To find which of 10 crystals that contain ruthenium reaches a density of 13.383 g/cm³ to within 0.200 g/cm³, candidates were calculated in turn using PBE as implemented in VASP 6.6.1.

For all candidates, the mean atomic mass is known beforehand, as shown below.

| candidate | structure | mean atomic mass (u) |
|---|---|---|
| NbRuPb2O6 | I4/m | 70.4 |
| BaSrRu2O6 | P4/mmm | 52.3 |
| Al3Cu3Ru2 | P-6m2 | 59.2 |
| ZrHf2RuN4 | Pmmm | 75.7 |
| CoRu2W | P-6m2 | 111.2 |
| Cu2Ru | antifluorite | 76.1 |
| BaSrZrRuO6 | Pmmm | 51.3 |
| Ni3RuSi8 | Cmmm | 41.8 |
| NiRuSiGe | Pm | 65.1 |
| Al2Ru | Fddd | 51.7 |

Among crystals that contain ruthenium, a higher mean atomic mass has in earlier results mostly gone with a higher density, which served as a guide in choosing the next candidate.

The first candidate is NbRuPb2O6, whose density comes out as 8.971 g/cm³. The result lies below the target, and the search moves to a higher mean atomic mass. For CoRu2W (111.2 u) the calculation yields 13.357 g/cm³. This crystal is therefore the one that was sought, and the search ended there.